This part looks for the biaxial strain in the (0001) plane that gives ZrTiN2 (R-3m) a density of 6.69 g/cm³, within 0.02 g/cm³. All runs use PBEsol in Quantum ESPRESSO. The settings we can compute are limited to -1.5, 0, +1.5 and +3 %.

Our first run is at +1.5 % and gives 6.46 g/cm³.

With the value too low at this point, the physics helps: stretching a crystal usually lowers its density. Following that, the next setting is 0 %, which gave 6.58 g/cm³.

From a straight line through the two latest points, the target should lie near -1.4 %. At -1.5 %, the nearest available setting, we get 6.70 g/cm³.

With that, the result is within the tolerance and the search is done.